### Screening crystals of two elements by volume per atom

We search 14 crystals of two elements for a volume per atom of 12.73 Å³, with a tolerance of 1.00 Å³. Candidates are calculated one by one using r2SCAN in the unnamed code.

The mean atomic mass of every candidate is already known and is listed below.

```
candidate    structure  mean atomic mass (u)
NiSb         CsCl type                 90.23
Li3Sb            Fm-3m                 35.65
BaS          CsCl type                 84.70
HfO2          I4_1/amd                 70.16
BePd         CsCl type                 57.72
PbTe          P6_3/mmc                167.40
BaS        zinc blende                 84.70
SiC                 P1                 20.05
Ti2Ag           I4/mmm                 67.87
AlCu4            P2_13                 56.23
Nb3Pb            Pm-3n                121.48
Ti8C5             R-3m                 34.08
Ti2Co      cubic Laves                 51.56
Hf3Ge2          P4/mbm                136.15
```

Earlier results for crystals of two elements suggest a rule. Those with a higher mean atomic mass mostly show a larger volume per atom, and this steers the choice.

The search begins with BaS (CsCl type), which gives 28.18 Å³. The result exceeds the target. We pick a crystal with a lower mean atomic mass, SiC at 20.05 u, and obtain 10.34 Å³. The last two results, joined by a straight line, point to a mean atomic mass near 28.71 u. Running Ti8C5, whose mean atomic mass of 34.08 u is the nearest among those left, gives 12.36 Å³. The search ends with this crystal, which meets the target after three runs.